Screening crystals that contain hafnium for a desired band gap

Calculations with r2SCAN in VASP 6.6.1 are used to find, among 10 crystals that contain hafnium, a crystal with a band gap of 1.74 eV, within 0.10 eV. The candidates are treated one at a time. The mean nearest-neighbour distance of each candidate is known from earlier calculations and is listed in the following table.

| candidate | structure | mean nearest-neighbour distance (Å) |
|---|---|---|
| ZrHfTi2O8 | Pmmm | 2.00 |
| HfSi3Se8 | C2/m | 2.45 |
| Ba2ZrHfS6 | P2_1/c | 2.65 |
| Hf2TiSiO8 | Pm | 1.92 |
| ZrHfMo4N6 | C2/m | 2.14 |
| Hf3Ti2O10 | I4/mmm | 2.13 |
| Zr3HfSi4O4 | I4mm | 2.24 |
| Hf3VN4 | R-3m | 2.20 |
| ZrHf3O8 | P2/m | 2.08 |
| RbHf2AlO6 | P4/mmm | 2.02 |

In selecting candidates, use is made of the observation, based on earlier results for crystals that contain hafnium, that a larger mean nearest-neighbour distance is mostly associated with a smaller band gap.

The calculation for ZrHfMo4N6, taken first, gives 0.00 eV. Since the result falls short of the target, the next candidate is chosen with a smaller mean nearest-neighbour distance. This is ZrHfTi2O8, with a mean nearest-neighbour distance of 2.00 Å, and its calculation yields 2.27 eV. Linear estimation from the two latest results indicates a mean nearest-neighbour distance of about 2.03 Å. Of those remaining, RbHf2AlO6 (2.02 Å) is the nearest, and it gives 2.95 eV. The result for RbHf2AlO6 moved away from the target, contrary to the rule of thumb, which shows that the mean nearest-neighbour distance is not the only factor. To lower the result, a candidate with a larger mean nearest-neighbour distance is selected, namely Hf3Ti2O10 (2.13 Å). It yields 1.78 eV. This crystal is therefore the one that was sought, and the search ends after four runs.